This section searches for the pressure that brings the mean nearest-neighbour distance of GaSb (zinc blende) to 2.6817 Å, within 0.0020 Å. All runs use PBE in VASP 6.6.1. The calculations are possible at 0, 0.5, 1 and 2 GPa and at no other setting.

We start at 0 GPa and obtain 2.6912 Å. The current value is too high, and pressure usually brings the atoms closer together. The next setting is therefore 0.5 GPa. It returns 2.6816 Å. The search stops here, with two runs in total, because this value matches 2.6817 Å closely enough. Interpolation between the runs places the exact value of 2.6817 Å at about 0.495 GPa.